# Locating a specified Young's modulus among crystals of space group Cmmm

For 13 crystals of space group Cmmm, the Young's modulus is calculated with PET-OMat-S in UPET, candidate by candidate, until one reaches 109 GPa within 6 GPa. The following table lists the volume per atom for each candidate, taken from earlier calculations.

```json
[
  {"candidate": "Ta3RuO8", "volume per atom (Å³)": 11.786},
  {"candidate": "Co2NiMo3", "volume per atom (Å³)": 12.974},
  {"candidate": "Cs2Pb2BrCl5", "volume per atom (Å³)": 38.714},
  {"candidate": "BaNi3O4", "volume per atom (Å³)": 14.964},
  {"candidate": "RuSiS4", "volume per atom (Å³)": 17.394},
  {"candidate": "TaW", "volume per atom (Å³)": 17.073},
  {"candidate": "HfW", "volume per atom (Å³)": 18.414},
  {"candidate": "LaCu2Pt3", "volume per atom (Å³)": 17.683},
  {"candidate": "MnFe14Co", "volume per atom (Å³)": 11.386},
  {"candidate": "Al8CoNiRh2Ru4", "volume per atom (Å³)": 13.179},
  {"candidate": "TiMo3", "volume per atom (Å³)": 15.867},
  {"candidate": "GdGa2Cu", "volume per atom (Å³)": 19.081},
  {"candidate": "MnCu5", "volume per atom (Å³)": 12.197}
]
```

The choice of candidate follows a trend from earlier results for crystals of space group Cmmm: where the volume per atom is larger, the Young's modulus is mostly lower.

The first candidate is Ta3RuO8, with a Young's modulus of 243 GPa. Since the value is above the target, a crystal with a larger volume per atom is chosen next. This is GdGa2Cu, at 19.081 Å³, and it gives 111 GPa. The value meets the target 109 GPa within the tolerance, so this crystal is the result of the search.